The task is to find, among 12 crystals of four elements, a crystal whose density is 7.4 g/cm³, to within 0.2 g/cm³. Each candidate is calculated in turn with LDA in VASP. Each candidate's mean atomic mass is known in advance. The values are as follows.

| candidate | structure | mean atomic mass (u) |
|---|---|---|
| YCuS2O8 | Amm2 | 29 |
| Cd4HgRh2Si | R3m | 111 |
| SrGaGeH | P3m1 | 58 |
| CoPtRu2Si8 | P2/m | 57 |
| Ba2YTaO6 | C2/m | 64 |
| NiIrSiGe | Pmn2_1 | 88 |
| Sr6SiGeO2 | P4/mmm | 66 |
| TaNbW2S8 | Pmm2 | 75 |
| Ba2ZrPbO6 | Fm-3m | 67 |
| ScZrInCo2 | Cmmm | 74 |
| MgCd2HgTe4 | Pm | 120 |
| V2Si3CN4 | R-3m | 25 |

Among crystals of four elements, earlier results show a general pattern: where the mean atomic mass is higher, the density is mostly higher as well. This helps guide the search.

For the first candidate, ScZrInCo2, the density is 7.7 g/cm³.

This is above the target. A lower mean atomic mass should help. Ba2ZrPbO6 has a mean atomic mass of 67 u, and its result is 7.5 g/cm³.

With this result the search ends: this crystal is the one that was looked for.